Target effective electron mass: a search over crystals of four elements

Target: an effective electron mass of 0.33 mₑ, within 0.03 mₑ. Candidates: 12 crystals of four elements. Each is calculated with PBEsol in VASP 6.6.1, one at a time.

The minimum direct gap of each candidate is known from earlier calculations:

\begin{tabular}{lrr}
\hline
candidate & structure & minimum direct gap (eV) \\
\hline
BaCaCl2F2 & R3m & 5.61 \\
Zn3CdSeS3 & Amm2 & 1.03 \\
LiCd5O3F5 & R3m & 0.83 \\
Ca6SeSO4 & P-3m1 & 1.69 \\
Na2Li2SeO & R-3m & 1.26 \\
Cd6Te2SeS3 & Pmm2 & 0.47 \\
Al2Au2SeS3 & C2 & 1.86 \\
MgZn3CdSe5 & Imm2 & 1.16 \\
CaLi3GaTe4 & P-43m & 0.62 \\
TlPbI2Br & Pmmm & 1.22 \\
CaSnNCl & R3m & 1.85 \\
Ti2SiGeO8 & I-4m2 & 2.80 \\
\hline
\end{tabular}

Earlier data on crystals of four elements show a trend. A larger minimum direct gap mostly comes with a larger effective electron mass. First candidate: MgZn3CdSe5. Result: 0.10 mₑ. The result falls short of the target. We move to Na2Li2SeO, with a larger minimum direct gap of 1.26 eV, and get 0.31 mₑ. This meets the target of 0.33 mₑ. The search ends here.